## Identifying a crystal with a specified formation energy among crystals of four elements

The formation energy of 11 crystals of four elements is calculated one candidate after another with PBEsol in VASP, until one is within 0.0800 eV/atom of −1.2098 eV/atom.

The following table gives the mean nearest-neighbour distance of every candidate. These values come from earlier calculations.

| candidate | structure | mean nearest-neighbour distance (Å) |
|---|---|---|
| GeSnBi2Te5 | P1 | 2.95 |
| ScGaHgO4 | R3m | 2.01 |
| Ge5TeSe2S2 | R-3m | 2.75 |
| ZrSn2Pb3O9 | Cmmm | 2.17 |
| LaZn2SbO6 | R-3 | 2.04 |
| GaCuSeS | Cc | 2.30 |
| ScAl2GaN4 | R-3m | 2.08 |
| Ba2RuSnO6 | Fm-3m | 2.19 |
| Ti2TaSiC2 | P3m1 | 2.21 |
| LuTaPb2O6 | P4/mmm | 2.17 |
| VSi2BiO8 | I-4m2 | 1.73 |

Earlier results for crystals of four elements show that those with a larger mean nearest-neighbour distance mostly have a higher formation energy. This was used to guide the choice.

The first calculation is for VSi2BiO8 and gives −2.1029 eV/atom. The result is too low, so a crystal with a larger mean nearest-neighbour distance is chosen next: ScAl2GaN4, with 2.08 Å. It gives −1.2142 eV/atom. With this result the search is complete: this crystal is the one required.